For TaS2 (single layer), we look for the biaxial strain in its plane at which the film height equals 3.003 Å to within 0.004 Å. Each run uses r2SCAN in GPAW. The available runs cover 0, +0.75, +1.5 and +3 % and no other settings.

The search begins at 0 %, which gives 3.025 Å. Run one was made at the edge of the available settings. Its value was too high, which leaves settings on one side only. Setting +0.75 % comes next and gives 3.003 Å. This is within the tolerance, so the search stops here.